The task is to find, among 13 films that contain arsenic, one with an ionisation energy of 5.49 eV, within 0.04 eV. Candidates are calculated one by one with PBEsol in VASP. We start from earlier calculations of the band gap. The table gives it for every candidate.

```
candidate             crystal structure                     film  band gap (eV)
In2SbAs(010)                         Cm                   13.4 Å           0.52
In5As2P3(110)                         –  10 Å, As at the surface           0.85
GaIn4As3P2(11-20)                   R3m                    6.3 Å           0.42
In2AgAsSe2(100)                   I-4m2                    4.3 Å           0.33
Ga5AsP4(11-20)                      R3m                    3.9 Å           1.71
GaAlAs2(11-20)                      R3m                   10.1 Å           0.69
AlGa2As3(11-20)                    P3m1                   10.1 Å           0.67
Ga3InSb2AsP(010)                     Cm                   10.5 Å           0.65
Al5As2P3(100)                      Imm2                    3.9 Å           2.07
AlGa2AsP2(100)                    I-4m2                    7.8 Å           1.03
Zn7Al7As2P5S7(11-20)                  –  13 Å, As at the surface           1.67
BAs(110)                    zinc blende                    6.7 Å           0.35
GaIn2As3(100)                     I-4m2                    4.2 Å           1.12
```

The choice is guided by earlier results. For films that contain arsenic, a larger band gap mostly means a higher ionisation energy.

First comes Ga3InSb2AsP(010). The calculated ionisation energy is 4.79 eV.

The result is below the target, so we pick a crystal with a larger band gap. This is Ga5AsP4(11-20), with 1.71 eV. It yields 5.50 eV.

Its result meets the target of 5.49 eV. This crystal is the answer.